## Maximum zone-centre phonon frequency without LO shift of NbV (Cmmm) as a function of biaxial strain in the (010) plane

At which biaxial strain in the (010) plane does the maximum zone-centre phonon frequency without LO shift of NbV (Cmmm) reach 210 cm⁻¹, within 2 cm⁻¹? This is determined by calculations with PBE in GPAW 26.7.0. No settings other than -2.4, -1.2, 0, +1.2 and +2.4 % were considered in the calculations.

At −1.2 %, the first run yields 231 cm⁻¹. The value is too high. Since one run does not show which way to go, a second run is made at 0 %. It gives 224 cm⁻¹. The target is estimated at about +2.4 % by a straight line through the two latest runs. The nearest setting that can be used is +2.4 %, and it gives 206 cm⁻¹. The target is enclosed by the runs at 0 % and +2.4 %. The intermediate setting +1.2 % is therefore used, and 215 cm⁻¹ is obtained. Although 210 cm⁻¹ is bracketed by the results for +1.2 % and +2.4 %, which are neighbouring settings, neither result is close enough to it. No finer setting is available. The best result is 206 cm⁻¹, for +2.4 %, and linear interpolation puts the target at about +1.9 %.

The following table lists every run described above, in the order of execution.

\begin{tabular}{lr}
\hline
strain (\%) & max. phonon at Γ, no LO shift (cm⁻¹) \\
\hline
-1.2 & 231 \\
0 & 224 \\
2.4 & 206 \\
1.2 & 215 \\
\hline
\end{tabular}